# Finding the pressure at which AlSb (zinc blende) reaches a wanted mean nearest-neighbour distance

We look for the pressure at which AlSb (zinc blende) has a mean nearest-neighbour distance of 2.6181 Å (to within 0.0050 Å), using r2SCAN in GPAW 26.7.0. Runs can be performed at 0, 2, 4 and 8 GPa, but not at any intermediate setting.

Starting at 0 GPa, we obtain 2.6721 Å. Given that pressure usually brings the atoms closer together, we step from a result that is too high to 2 GPa. There we find 2.6428 Å. Fitting a straight line to the last two runs gives about 3.7 GPa. Running at 4 GPa, the nearest setting, yields 2.6173 Å. This matches the target of 2.6181 Å within the tolerance, so the search ends.